Setting pressure for a target mean nearest-neighbour distance in MnFeNiO4 (Imma)

This entry seeks the pressure at which MnFeNiO4 (Imma) has a mean nearest-neighbour distance of 1.903 Å. A deviation of 0.001 Å is accepted. The runs use PBEsol in VASP 6.6.1. Each run must use one of the settings 0, 2.5, 5 and 7.5 GPa.

The search starts at 0 GPa. The value there is 1.911 Å.

The result up to now is too high. The relevant fact is that pressure usually brings the atoms closer together. This points toward 5 GPa. At 5 GPa the value is 1.895 Å.

Drawing a straight line through the last two results gives about 2.5 GPa. The closest setting available is 2.5 GPa. It yields 1.903 Å.

This value counts as a match for the target of 1.903 Å. The search ends here.